At which biaxial strain in the (110) plane does the mean nearest-neighbour distance of KNaNbSbO6 (F-43m) reach 2.120 Å, within 0.001 Å? We answer this with calculations using PET-OMAD-S in UPET 0.3.1. For this question, the set of allowed settings is fixed: -1.5, 0, +1.5 and +3 %.

The first run, at 0 %, gives 2.142 Å. The next run uses -1.5 % and gives 2.120 Å. This choice follows from two facts: the value so far is too high, and stretching a crystal usually moves its atoms apart. No further runs are needed, because this value is within the tolerance. In total, the search took two runs.